This entry determines the pressure at which the mean nearest-neighbour distance of GaAlN2 (P-4m2) reaches 1.848 Å, within 0.002 Å, using LDA calculations in CP2K 2026.2. Calculations are available only at the following settings: 0, 4, 8, 12 and 16 GPa.

The first run, at 12 GPa, gives 1.859 Å.

It is known that pressure usually brings the atoms closer together. With the current value too high, the next run uses 16 GPa and yields 1.849 Å. With that, the result lies within the tolerance, and the search stops after two runs.